Which strain along [001] under uniaxial stress brings the uniaxial stress of Si3Ge3N8 (Pm) to -2.410 GPa, within 0.200 GPa, was established by successive PBEsol calculations with GPAW 26.7.0. Only the settings -1, -0.5, +0.5 and +1 % can be examined, as the runs are restricted to these values.

The search begins at -0.5 %, where the value is -1.180 GPa.

It is known that more stretching needs more tensile stress. As the result so far was too high, the search continued with -1 %, yielding -2.350 GPa.

That result falls within the tolerance, which brought the search to an end.